This part of the work searches over share of Ru replaced by Au for PtRhRu2 (Pmm2) until its lattice parameter a matches 2.7208 Å to within 0.0020 Å, using PET-MAD-S 1.6 calculations in UPET. For now, the set of settings we can run is limited to 0, 6.25, 12.5 and 25 %.

At 12.5 %, the starting point, the result is 2.7412 Å.

Too high so far. To see which way the value moves, we ran a second point at 0 % and got 2.7212 Å.

This is close enough to the target of 2.7208 Å, and we stop after two runs.